## Determination of the share of O replaced by S that yields a prescribed density in Mg2ZnCdO4 (Pm)

The aim is a density of 4.3 g/cm³ for Mg2ZnCdO4 (Pm), with a tolerance of 0.1 g/cm³. The required share of O replaced by S is located by a series of PBEsol calculations in VASP. The settings considered here are restricted to 0, 25, 50, 75 and 100 %.

The search is begun at 0 %, where 4.7 g/cm³ is found. The first calculation used the setting at one end of the range and gave a value above the target. The search was accordingly restricted to the remaining side, where 25 % yielded 4.3 g/cm³. With this value, the target of 4.3 g/cm³ is met within the tolerance, so the search was ended after two runs.